Which of 8 crystals of space group Cm has a band gap of 1.12 eV, within 0.07 eV? To find out, the band gap was calculated for one candidate after another with revPBE in GPAW. The crystal structures had already been relaxed with PBE before these calculations were done.

The mean atomic mass of each candidate is already known and is listed in the table below.

| candidate | mean atomic mass (u) |
|---|---|
| TiReSnTe6 | 124 |
| AlIn3O6 | 47 |
| Al2GaP3 | 36 |
| TiWSnTe6 | 124 |
| Sc3AlO6 | 26 |
| W5Mo3N8 | 82 |
| AlGaIn2O6 | 42 |
| In3BAs2P2 | 71 |

Earlier results for crystals of space group Cm show that those with a higher mean atomic mass mostly have a smaller band gap, and this was used to guide the choice of candidates.

The first candidate is W5Mo3N8, and its band gap comes out as 0.00 eV. As this is too low, a crystal with a lower mean atomic mass was needed, and AlGaIn2O6, at 42 u, gives 1.50 eV. The last two results give a linear estimate of about 52 u for the mean atomic mass. Among those left, AlIn3O6 comes nearest at 47 u, and its result is 1.02 eV. The closest result obtained was 1.02 eV, for AlIn3O6. According to the trend in the results and the guiding rule, a mean atomic mass between 42 u and 47 u would be needed, but no candidate left to try had a value in that range, and so the search was brought to an end at this point.